At what pressure is the minimum direct gap of KF (rock salt) equal to 7.1 eV, within 0.1 eV? We answer with PBE runs in FLEUR. Structures: relaxed with r2SCAN before the calculations reported here. The search is restricted to 0, 4, 8 and 12 GPa, since no other settings can be run.

Run 1, at 0 GPa, gives 6.3 eV. Since the first run sat at the end of the range and came out too low, the search can move in one direction only. Step: 4 GPa, giving 6.8 eV. By a straight line through the last two runs, the target lies at about 6.4 GPa. Running 8 GPa, the closest available, yields 7.1 eV. The result meets the target 7.1 eV within the tolerance, so no further run is needed.

All runs described above appear in the table below, in the sequence in which they were carried out.

| pressure (GPa) | minimum direct gap (eV) |
|---|---|
| 0 | 6.3 |
| 4 | 6.8 |
| 8 | 7.1 |